The question addressed was at which biaxial strain in the (001) plane the minimum direct gap of In2SiGeO7 (Cm) attains 2.62 eV, within 0.02 eV. It was answered by PBEsol calculations performed with Quantum ESPRESSO. Calculations can be performed only at the following settings: -2, -1, 0, +1 and +2 %.

A first calculation was made at 0 %, yielding 2.56 eV. The first value lies below the target. To establish which way to proceed, a second run was carried out at +2 %. The result was 2.34 eV.

A linear estimate from the two most recent runs gives about -0.5 %. Since -1 % is the nearest available setting, it was used. The result was 2.67 eV. No setting reaches the target within the tolerance. The target of 2.62 eV lies between the results for the neighbouring settings -1 % and 0 %, but neither result is close enough. The closest is obtained with -1 %, at 2.67 eV. A straight line between the two results reaches the target at about -0.5 %.